The aim is to find, by calculation with GFN1-xTB in tblite, the biaxial strain in the (001) plane for which the volume per atom of In5As4P (I-4) equals 27.568 Å³ within 0.030 Å³. Calculations are available at -2, -1, 0, +1 and +2 % and at no other settings.

At 0 %, the starting point, the result is 27.752 Å³. So far the result is too high. It is known that stretching a crystal usually gives it more volume, and this points the search toward −2 %. The value there is 27.381 Å³.

A straight line through the last two runs reaches the target at about −1.0 %. The nearest available setting is −1 %, which gives 27.575 Å³. Since this falls within the tolerance, the search is complete.